This memo records a search for the biaxial strain in its plane at which WS2 (single layer) has a minimum optical phonon frequency of 290.4 cm⁻¹, within 0.5 cm⁻¹, using PBEsol in Quantum ESPRESSO. Calculations can be carried out for -2, -1, 0, +1 and +2 % only, and at no other setting.

Starting at +1 %, the calculation gives 293.0 cm⁻¹. The result is above the target. A second run at −1 % is needed to see which way to go, and it gives 297.6 cm⁻¹. The last two runs, joined by a straight line, give an estimate of about +2.1 %. The next run is at +2 %, the nearest setting available, and gives 290.1 cm⁻¹. This satisfies the tolerance, so no further runs are needed. Total: three runs.